# Identifying one of the crystals of four elements with a specified formation energy

Of 12 crystals of four elements, the one whose formation energy equals -0.466 eV/atom to within 0.100 eV/atom is to be identified. Calculations are done singly, with LDA using VASP 6.6.1. The mean nearest-neighbour distance of each candidate is known from earlier calculations and is listed below.

| candidate | mean nearest-neighbour distance (Å) |
|---|---|
| YScAl2N4 (I-4m2) | 2.0240 |
| CaHfCo5Ni5 (Cmm2) | 2.3764 |
| BaCaTi2O6 (Pm) | 2.0159 |
| Os2P2NCl (Pc) | 2.0907 |
| Sb2TeSeS (R3m) | 2.8101 |
| ZrTi2TaSi4 (Pmmm) | 2.5994 |
| ScGa2InO6 (P-3m1) | 1.9618 |
| Al2GaAsN2 (Imm2) | 1.9934 |
| TaAlCoRu (P4mm) | 2.5702 |
| Ti3Cr3C2N4 (P3m1) | 2.0217 |
| TaNbV2O8 (Pm) | 1.9193 |
| Nb3AlGa2N8 (Pm) | 1.8681 |

In earlier work on crystals of four elements, crystals with a larger mean nearest-neighbour distance have mostly shown a higher formation energy. The next candidate is chosen with this in mind.

1. First, Sb2TeSeS was calculated, giving -0.195 eV/atom.
2. The result exceeds the target. The next candidate is therefore ZrTi2TaSi4, whose mean nearest-neighbour distance is smaller at 2.5994 Å. Its result was -0.525 eV/atom.

The result matches the target of -0.466 eV/atom, so this is the crystal that was looked for. The search took two runs.